Calculations with PBEsol in the unnamed plane-wave code are used to identify which of 11 crystals that contain indium reaches a band gap of 0.69 eV, within 0.10 eV, by taking the candidates one at a time.

The table below lists, for each candidate, the volume per atom obtained in earlier calculations.

```
candidate    structure  volume per atom (Å³)
Ti2InB2          P-6m2                  12.7
Ga7InN8           P3m1                  11.8
InSb       zinc blende                  34.6
SrZnIn3           I4mm                  25.2
Ti2InN        P6_3/mmc                  14.0
AgInTe2          I-42d                  33.0
InP          rock salt                  20.3
GaInN2            P3m1                  13.4
MgIn2N2           R-3m                  14.4
KCaInWO6          Imm2                  13.2
In2Si2O7          C2/m                  12.0
```

The choice of candidates is guided by what earlier results show for crystals that contain indium, namely that those with a larger volume per atom mostly have a smaller band gap. Our first calculation is for KCaInWO6, and it returns a band gap of 2.93 eV. Since the value lies above the target, we turn to a crystal with a larger volume per atom, namely SrZnIn3 with 25.2 Å³, and obtain 0.00 eV. From the last two points, a straight line reaches the target at a volume per atom of about 22.4 Å³. We therefore calculate InP, whose volume per atom of 20.3 Å³ is closest, and obtain 0.00 eV. Since the value lies below the target, we turn to a crystal with a smaller volume per atom, namely MgIn2N2 with 14.4 Å³, and obtain 0.25 eV. The result falls short of the target. We therefore choose GaInN2, with its smaller volume per atom of 13.4 Å³, and the calculation gives 0.31 eV. At this point the search comes to an end without finding the crystal it was after. Both the guiding rule and the earlier results indicate a volume per atom between 13.2 Å³ and 13.4 Å³, but among the candidates not yet tried there is none whose volume per atom lies between these bounds. The closest of the computed values was that of GaInN2, namely 0.31 eV.